At which share of Mn replaced by Nb does the mean nearest-neighbour distance of Mn3Ge (Pm-3n) reach 2.551 Å, within 0.020 Å? We answer this with PET-OMat-S calculations in UPET. Only a fixed set of settings can be used. These are 0, 66.7, 83.3 and 100 %.

At 0 %, the first run gives 2.339 Å. The first run already sat at an end of the range and came out too low. So the search can only move in one direction. We try 83.3 % next. It gives 2.601 Å.

A linear estimate puts the target at about 67 %. We choose the nearest setting, 66.7 %. The run gives 2.552 Å. It is within the tolerance. So three runs were enough to reach the target.